# Locating the thickness of a film with (110) faces at which TiRu (CsCl type) attains a given density of states near the Fermi level

For TiRu (CsCl type), the question is which thickness of a film with (110) faces brings the density of states near the Fermi level to 0.766 states/eV per atom, within 0.004 states/eV per atom. This is answered by calculations with PBE in VASP 6.6.1. Runs are limited to 4.4, 6.5, 8.7 and 10.9 Å, and no intermediate settings are available.

A first calculation is made at 8.7 Å and gives 0.726 states/eV per atom. As the result is too low and the direction of change is not yet known, a second calculation follows at 6.5 Å. It yields 0.768 states/eV per atom. This agrees with the target of 0.766 states/eV per atom within the tolerance, and the search ends after two runs.